### CsCu3S2 (P-3m1): setting the electronic permittivity by strain along [1-100] under uniaxial stress

This brief seeks the strain along [1-100] under uniaxial stress that brings the electronic permittivity of CsCu3S2 (P-3m1) to 4.752 within 0.006, using PBE in VASP. Only the following settings can be calculated: -4.5, -3, -1.5 and 0 %.

The search starts at -4.5 %, which gives 4.832.
The first run used a setting at one end of the available range, and its value was too high. Only settings on one side therefore remain, and the next is -3 %, which gives 4.790.
Drawing a straight line through the last two results gives about -1.6 %, so the next run is at -1.5 %, the nearest setting. It gives 4.752.
That meets the target of 4.752 within the tolerance, and the search stops after three runs.